Using GPAW 26.7.0 with LDA, we calculate the density of states near the Fermi level of 12 crystals that contain niobium, one at a time, until one reaches 0.31 states/eV per atom within 0.03 states/eV per atom. We start from the volume per atom of the candidates, as found in earlier calculations.

```
candidate            volume per atom (Å³)
TaNbRu6 (P4/mmm)                    13.95
Nb3AlRhMo3 (Pmm2)                   15.44
Nb3AlPtMo3 (Pmm2)                   15.57
TiNbSi4 (Amm2)                      14.02
NbSi2 (I4/mmm)                      14.26
Ti3Nb3SiGe2 (P-62m)                 15.50
NbSnPb2O6 (P4/mmm)                  13.01
TaNbAl6 (C2/m)                      15.27
NbAgIrMo (Pmm2)                     15.16
NbPd2 (Immm)                        14.87
ZrNbC (P2/m)                        14.83
Nb2V (I4/mmm)                       15.56
```

Earlier results for crystals that contain niobium show that those with a larger volume per atom mostly have a higher density of states near the Fermi level, which guides our choice among them.

Starting with Ti3Nb3SiGe2, we obtain a density of states near the Fermi level of 0.76 states/eV per atom. To bring the value down, the search moves to a smaller volume per atom and takes ZrNbC (14.83 Å³), which gives 0.64 states/eV per atom. The result is above the target. Next is NbSi2, with a smaller volume per atom of 14.26 Å³, giving 0.31 states/eV per atom. With this result the crystal meets the target of 0.31 states/eV per atom, and we stop after three runs.